Share of Ge replaced by Si and the mean nearest-neighbour distance of GeSnO4 (Immm)

At which share of Ge replaced by Si does the mean nearest-neighbour distance of GeSnO4 (Immm) come to 1.924 Å, within 0.004 Å? The question is addressed by calculations with r2SCAN+rVV10, carried out in the unnamed code. Because the runs were restricted to 0, 25, 50, 75 and 100 %, intermediate settings are not considered here.

Starting at 50 %, the calculation returns 1.872 Å. The value is too low. Since one run alone does not indicate the direction, a second calculation follows at 25 %, yielding 1.896 Å. Since the last step did not go far enough, the setting is moved further in the same direction, to 0 %, where the result is 1.922 Å. This lies within the tolerance, and the search ends.